Our aim was to find a candidate among 9 crystals that contain strontium with a maximum zone-centre phonon frequency without LO shift within 40 cm⁻¹ of 782 cm⁻¹. The calculations were done one crystal at a time in VASP with PBEsol.

Here are the mean nearest-neighbour distances of all the candidates, as found in earlier calculations.

\begin{tabular}{lrr}
\hline
candidate & structure & mean nearest-neighbour distance (Å) \\
\hline
SrMgC4 & Cmmm & 1.6464 \\
Sr2TaGaO6 & I4/m & 2.1061 \\
CsSrH3 & cubic perovskite & 2.6000 \\
SrSnB2O6 & R-3 & 1.5645 \\
Sr3PN & Pm-3m & 2.7152 \\
SrGa3Pt & I4mm & 2.6510 \\
SrCdAsBr & Pmm2 & 2.8304 \\
Sr2NiPtO6 & P-3m1 & 2.0488 \\
Sr2HfSnO6 & P4/m & 2.1683 \\
\hline
\end{tabular}

Earlier results for crystals that contain strontium show that those with a larger mean nearest-neighbour distance mostly have a lower maximum zone-centre phonon frequency without LO shift. We used this to guide which candidate to try.

The first candidate is Sr2TaGaO6, and its maximum zone-centre phonon frequency without LO shift comes out as 836 cm⁻¹.

This is higher than we want, so we went to Sr2HfSnO6, whose mean nearest-neighbour distance of 2.1683 Å is larger. We get 771 cm⁻¹.

This matches 782 cm⁻¹ within the tolerance, so the search is over.